The target is a work function of 4.986 eV, within 0.060 eV, among 8 films that contain gold. Each candidate's work function is calculated in turn with PBE in VASP 6.6.1.

The mean nearest-neighbour distance for each candidate, from earlier calculations:

| candidate | crystal structure | film | mean nearest-neighbour distance (Å) |
|---|---|---|---|
| Cd3Ag3Au2(111) | – | 10 Å, Cd at the surface | 2.93 |
| LuAu(110) | CsCl type | 10.0 Å | 2.97 |
| ZnAu(110) | CsCl type | 9.0 Å | 2.74 |
| AgAu(110) | P4/mmm | 8.2 Å | 2.89 |
| Cu5Au2(0001) | – | 15 Å, Au at the surface | 2.56 |
| AuPd(11-20) | R-3m | 4.3 Å | 2.77 |
| Na2Au(101) | I4/mcm | 11.2 Å | 2.95 |
| Cu3AuSn4(10-10) | P-3m1 | 3.7 Å | 2.61 |

The choice of candidates rests on earlier results for films that contain gold: those with a larger mean nearest-neighbour distance mostly have a smaller work function.

The search begins with ZnAu(110), whose work function is 4.686 eV. Below the target. Cu3AuSn4(10-10) has a smaller mean nearest-neighbour distance, 2.61 Å, and gives 4.306 eV. Contrary to expectation from mean nearest-neighbour distance, the result for Cu3AuSn4(10-10) lies further from the target. The search continues with another candidate. Since the value is too low, the next choice is Cu5Au2(0001), whose mean nearest-neighbour distance is smaller at 2.56 Å. The result is 4.975 eV. That meets the target of 4.986 eV, and the search stops after three runs.